**Finding among crystals that contain boron a crystal with a given density of states near the Fermi level**

Among 10 crystals that contain boron, the workflow searches for one with a density of states near the Fermi level of 0.107 states/eV per atom within 0.020 states/eV per atom. The density of states near the Fermi level is obtained from LDA calculations in VASP, one candidate at a time. The calculations start from structures that were relaxed earlier with r2SCAN.

Each candidate's mean atomic mass is already known. The table below lists these values.

```
candidate          mean atomic mass (u)
LuNi2B2C (I4/mmm)                 54.33
AlB3As2P2 (R3m)                   33.90
AlB2 (P6/mmm)                     16.20
CoRe2B2 (P4/mbm)                  90.59
FeRe2B2 (P4/mbm)                  89.98
ScBP2 (P-3m1)                     29.43
YCr2B6 (Immm)                     28.64
LuRu3B2 (P6/mmm)                  83.30
OsRe2B2 (P4/mbm)                 116.85
InBPN (Pmc2_1)                    42.65
```

Earlier results for crystals that contain boron show that those with a higher mean atomic mass mostly have a higher density of states near the Fermi level. The next candidate is chosen with this in mind.

1. For the first candidate, OsRe2B2, the calculation gives 0.583 states/eV per atom.
2. Since the value is too high, a candidate with a lower mean atomic mass is chosen next. This is LuNi2B2C, whose mean atomic mass is 54.33 u, and its result is 0.514 states/eV per atom.
3. To bring the value down, the next candidate should have a lower mean atomic mass. The choice is AlB2, at 16.20 u, which gives 0.124 states/eV per atom.

The search is complete after three runs, because this crystal matches the target within the tolerance.